### Identifying a crystal with a given minimum direct gap among crystals of space group I4/m

To determine which of 12 crystals of space group I4/m has a minimum direct gap of 2.11 eV (tolerance 0.10 eV), successive PBEsol calculations were performed in CP2K, one candidate at a time. Values of volume per atom for each candidate, taken from earlier calculations, are listed below.

| candidate | volume per atom (Å³) |
|---|---|
| Ga2Te5 | 31.0 |
| Mg2ZrHfO6 | 12.3 |
| Ca2TaSbO6 | 13.7 |
| Ca2TaAlO6 | 11.1 |
| Ca2TaGaO6 | 11.6 |
| Sr2HfSnO6 | 13.6 |
| Ca2ZnMoO6 | 11.7 |
| Ca2ZrHfO6 | 13.0 |
| Ba2ZrPbO6 | 15.5 |
| Sr2NbBiO6 | 14.9 |
| Sr2ZrHfO6 | 13.7 |
| Sr2NbSbO6 | 14.4 |

Earlier data for crystals of space group I4/m suggest that the volume per atom and the minimum direct gap vary in opposite directions: where the volume per atom is larger, the minimum direct gap is mostly smaller. The choice of candidates followed this pattern. The search started with Sr2ZrHfO6, yielding 3.86 eV. Since the value was too high, Sr2NbBiO6 was calculated next, its volume per atom of 14.9 Å³ being larger. The result was 2.08 eV. As the value lies within the tolerance, this is the crystal sought, found after two runs.